This section searches for the share of Ca replaced by Zn that gives CaF2 (fluorite) a band gap of 7.1 eV, within 0.2 eV, using HSE06@PBE in GPAW. All structures were first relaxed with r2SCAN and then used as they were. The available settings are 0, 25, 50, 75 and 100 %. Calculations at any other setting cannot be requested.

Our first setting is 100 %. The result is 5.8 eV. The first run used the setting at one end of the available range, and its result was too low. That leaves only the settings on one side, so the workflow moves on to 75 %, which gives 6.1 eV. Still short of the target after a step in the right direction, we go on to 50 %. The result is 6.6 eV. The linear estimate from the last two runs is about 25 %, so the next run is at 25 %, the nearest available setting. It gives 7.4 eV. No available setting meets the tolerance. The neighbouring settings 25 % and 50 % bracket the target of 7.1 eV, yet both miss it. Of these, 25 % comes closest with 7.4 eV. Interpolating linearly between their results puts the target at about 34 %.